Goal: a mean nearest-neighbour distance of 2.8421 Å for HfW (CsCl type), within 0.0020 Å, by tuning the biaxial strain in the (110) plane. Calculations: PET-OMAD-S in UPET. Runs are possible at 0, +0.8, +1.6 and +2.4 % and at no other setting.

First setting tried: +1.6 %. Result: 2.8311 Å. Below target. One run is not enough to choose a direction, so next is +2.4 %, giving 2.8205 Å. A straight line through the last two runs reaches the target at about +0.77 %. The nearest setting available is +0.8 %, which gives 2.8425 Å. That matches 2.8421 Å within tolerance. Done.